### The biaxial strain in the (001) plane at which Sb4Te3S3 (C2/m) reaches a target in-plane stress

At which biaxial strain in the (001) plane does the in-plane stress of Sb4Te3S3 (C2/m) reach 1.2 GPa, within 0.1 GPa? LDA calculations in SIESTA answer this. Only -2, -1, +1 and +2 % are available as settings for the runs.

We begin with −1 %. The result is −0.7 GPa. We know that more stretching needs more tensile stress. With the current value too low, this points to +1 %, which yields 0.7 GPa. A linear estimate puts the target at about +1.7 %. The closest available setting is +2 %, which yields 1.2 GPa. With this run the target 1.2 GPa is met within the tolerance. The search is complete after three runs.